### Screening crystals that contain ruthenium for a target degree of spin polarisation near the Fermi level

One candidate at a time, RPBE runs in VASP look for a crystal among 14 crystals that contain ruthenium with a degree of spin polarisation near the Fermi level of 43.25 %, within 4.00 %. All crystal structures had been relaxed with another method, PBE, before these runs. The mean atomic mass of each candidate is already known:

| candidate | structure | mean atomic mass (u) |
|---|---|---|
| Ag2Pt3Ru5 | Cmmm | 130.6 |
| GaRu3 | P6_3/mmc | 93.2 |
| Zr2VRu3Si3 | Amm2 | 69.0 |
| Sr2ZrRuO6 | C2/m | 46.4 |
| Ag2Ir3Ru5 | Cmmm | 129.8 |
| BaSrRu2O6 | I-42m | 52.3 |
| MnRu3 | Cmmm | 89.5 |
| NaLaRu2O6 | I-42m | 46.0 |
| SrRuO3 | I4/mcm | 47.3 |
| TiRuO4 | Cmmm | 35.5 |
| Ba2TaRuO6 | Fm-3m | 65.3 |
| SrRu2PbO6 | I-42m | 59.3 |
| SrCaRu2O6 | I-42m | 42.6 |
| Ru6SiGe | P4/mmm | 88.4 |

Among crystals that contain ruthenium, those whose mean atomic mass is higher have mostly shown a lower degree of spin polarisation near the Fermi level in earlier results. The search uses this as a guide.

The first candidate, BaSrRu2O6, gives 31.77 %. Since the result falls short of the target, the next candidate is chosen with a lower mean atomic mass. This is SrCaRu2O6, with a mean atomic mass of 42.6 u, and its calculation yields 51.35 %. A straight line through the two latest results reaches the target at a mean atomic mass of about 46.6 u. Next is Sr2ZrRuO6, the closest left at 46.4 u, giving 99.56 %. Against the rule of thumb, Sr2ZrRuO6 lands further from the target. The mean atomic mass alone does not decide the result, and the search continues. To come down, the next choice is SrRuO3, whose mean atomic mass of 47.3 u is higher. It gives 42.88 %. With this result the search has found its crystal, after four runs.